Selecting from crystals with the Heusler structure by their formation energies

This section searches 10 crystals with the Heusler structure for a crystal with a formation energy of -0.1851 eV/atom, to within 0.0300 eV/atom. Each candidate in turn is calculated in GPAW 26.7.0 with SCAN.

Earlier calculations give the volume per atom of each candidate, as listed in the following table.

| candidate | volume per atom (Å³) |
|---|---|
| LiAg2Ge | 15.8 |
| ZrCdCu2 | 15.8 |
| TaPtRu2 | 14.9 |
| CdAg2Ge | 18.3 |
| TaAlRu2 | 14.4 |
| TiTaRu2 | 14.9 |
| ZrAlCu2 | 14.8 |
| ZrCu2Au | 15.0 |
| ZrCu2Hg | 15.7 |
| Al2PtIr | 13.5 |

In the search that follows, one guide is the trend seen earlier for crystals with the Heusler structure: where the volume per atom is larger, the formation energy is mostly higher as well. For ZrCu2Hg, the first candidate, the calculation gives -0.2192 eV/atom. Since the value falls short of the target, the search moves to LiAg2Ge, whose volume per atom of 15.8 Å³ is larger. Its result is -0.1723 eV/atom. The crystal sought is therefore this one, found within the tolerance of the target after two runs.